Which biaxial strain in the (001) plane gives VMn2BiO7 (Cm) the in-plane stress we want?

At which biaxial strain in the (001) plane does the in-plane stress of VMn2BiO7 (Cm) reach −1.8 GPa, to within 0.4 GPa? Calculations with MACE-MPA-0 in MACE can answer that. The search is confined to -2, -1, +1 and +2 %, as these are the only settings at which runs can be made.

At −2 %, the starting point, the result is −4.0 GPa. It is well established that more stretching needs more tensile stress. Given that the current value is too low, −1 % is the natural next choice, and it yields −1.9 GPa. Done: −1 % gives −1.9 GPa, which meets the target after two runs.